Which of 8 crystals of space group Pmmm that contain oxygen has a net spin moment per atom of 1.01 μB, within 0.03 μB? This is answered by calculating the net spin moment per atom of one candidate at a time, with PBE in SIESTA 5.4.2. Previous calculations provide the volume per atom of each candidate. They are summarised in the table below.

| candidate | volume per atom (Å³) |
|---|---|
| SrCaTiRuO6 | 12.030 |
| Ba2FeSnO6 | 13.857 |
| CaFeSO | 16.671 |
| CaCoSO | 16.464 |
| CdFeO2 | 12.094 |
| V3WO8 | 10.432 |
| CaMnSO | 17.418 |
| MnCdO2 | 12.493 |

Within crystals of space group Pmmm that contain oxygen, previous results show a link between the two properties: a larger volume per atom mostly means a larger net spin moment per atom. The next candidate is chosen with this in mind.

1. For the first candidate, Ba2FeSnO6, the calculation gives 0.39 μB.
2. To bring the result up, the search picks a crystal with a larger volume per atom: CaMnSO (17.418 Å³). It gives 1.01 μB.

With this result the search is complete. It took two runs in total.